The aim is to find the biaxial strain in the (0001) plane that brings the minimum direct gap of TaNbAg2O6 (R3) to 1.892 eV, to within 0.020 eV. Calculations use PBEsol in GPAW 26.7.0. Only the settings -2, -1, 0, +1 and +2 % are available for runs.

Starting at 0 %, the calculation yields 1.694 eV. That is too low, and one run does not show which way to go, so a second run follows at +2 %. It gives 1.890 eV. That is close enough to the target of 1.892 eV, and the search stops here.